Which pressure gives HfTiS2O2 (Cmmm) a lattice parameter a of 6.55 Å, within 0.01 Å? Runs with MACE-MPA-0 in MACE settle this. The runs are restricted to 0, 4, 8, 12 and 16 GPa, and no other settings are available.

The first run, at 0 GPa, gives 6.68 Å. The current result is too high. Given that pressure usually shortens the lattice parameters, 8 GPa is the sensible next choice, and it yields 6.56 Å. That is close enough to the target, so we stop here.